The task is to find which of 14 crystals that contain tantalum has a density of states near the Fermi level of 0.57 states/eV per atom, to within 0.02 states/eV per atom. Calculations with r2SCAN in VASP give the density of states near the Fermi level of one candidate at a time. Before these calculations, the crystal structures had been relaxed with PBEsol. Each candidate's mean atomic mass is known in advance, as the following table shows.

```
candidate             mean atomic mass (u)
ZrTaCl6 (Fm-3m)                      60.61
TaN (rock salt)                      97.48
Ca2TiTaO6 (P4/mmm)                   40.50
Ta2NbN3 (P-6m2)                      82.80
Ba2TiTaO6 (P4/mmm)                   59.95
Sr2TiTaO6 (P4/mmm)                   50.01
Ta6SiGe (Pm-3)                      148.30
TaCrMo2N4 (P-6m2)                    60.11
Ti2Ta2NbRu5 (P4/mmm)                105.59
TiTaRu2 (P4/mmm)                    107.74
TaAlRu2 (P4/mmm)                    102.52
Ta2Co3Si4 (P-3m1)                    72.34
TaSnPb2O6 (P4/mmm)                   81.01
TaW4C5 (P-6m2)                       97.64
```

Among crystals that contain tantalum, a higher mean atomic mass mostly goes with a higher density of states near the Fermi level, as earlier results show. The search uses this to pick candidates.

The first candidate is TaCrMo2N4, and its density of states near the Fermi level is 0.46 states/eV per atom.

To raise the result, the next candidate is Ta2Co3Si4, whose mean atomic mass of 72.34 u is higher. It gives 0.39 states/eV per atom.

Against expectation, Ta2Co3Si4 lands further from the target. The mean atomic mass alone does not govern the result, so we keep searching. Since the value is too low, the search moves to TaN, whose mean atomic mass is higher at 97.48 u. Its result is 0.39 states/eV per atom.

That is too low, so the next candidate has a higher mean atomic mass: TiTaRu2, at 107.74 u. It gives 0.71 states/eV per atom.

A straight line through the last two results puts the target at a mean atomic mass of about 103.25 u. Of the candidates left, TaAlRu2 comes nearest with 102.52 u, and it gives 0.20 states/eV per atom.

Too low, so we pick a crystal with a higher mean atomic mass. The choice is Ti2Ta2NbRu5, at 105.59 u, which gives 0.56 states/eV per atom.

This crystal is the one the search looks for, so the search ends.